Using VASP with r2SCAN, we search for the strain along [001] under uniaxial stress at which the density of SrTiO3 (cubic perovskite) comes to 5.083 g/cm³ within 0.004 g/cm³. The calculations are limited to a fixed set of settings, namely -1, 0, +1 and +2 %.

The first run, at +2 %, gives 5.030 g/cm³. It is well established that stretching a crystal usually lowers its density. With the current value too low, the sensible next choice is +1 %, and it yields 5.057 g/cm³. A linear estimate from the last two results puts the target near 0.0 %. We therefore run at 0 %, the closest available setting, and obtain 5.084 g/cm³. With the result inside the tolerance around the target of 5.083 g/cm³, the search is complete.